# Finding the pressure that gives ZrHf (Cmmm) a set Fermi velocity

The task was to find the pressure that brought the Fermi velocity of ZrHf (Cmmm) to 3.52 ×10⁵ m/s, within 0.01 ×10⁵ m/s. Calculations were done with PBE in GPAW 26.7.0. The search was limited to the settings for which runs were possible, namely 0, 1.5, 3 and 4.5 GPa.

We started at 4.5 GPa, which gave 3.68 ×10⁵ m/s. With the first run at one end of the range and its value too high, the remaining settings all lay on one side. We ran 3 GPa next and obtained 3.63 ×10⁵ m/s. From a straight line through the last two points, the target lay at about -0.3 GPa. The run at 0 GPa, the nearest setting, gave 3.52 ×10⁵ m/s. The value was within the tolerance, which ended the search.

The following table records each run in the sequence in which it was performed.

<table>
<tr><th>pressure (GPa)</th><th>mean Fermi velocity (×10⁵ m/s)</th></tr>
<tr><td>4.5</td><td>3.68</td></tr>
<tr><td>3</td><td>3.63</td></tr>
<tr><td>0</td><td>3.52</td></tr>
</table>